Using VASP 6.6.1 with PBEsol, we search for the biaxial strain in the (0001) plane at which the strain normal to the plane of ZrMoN2 (P-6m2) equals -0.780 % within 0.090 %. The set of available settings is limited to -1.5, -0.75, +0.75 and +1.5 %.

At -1.5 %, the first calculation gives 0.880 %. Our value is too high. It is known that a crystal that is stretched in a plane usually gets thinner across it, so the search continues with -0.75 %. This gives 0.431 %. A straight line through the last two runs reaches the target at about +1.27 %. The nearest available setting is +1.5 %, which gives -0.836 %. As this falls within the tolerance, we stop the search, having made three runs in total.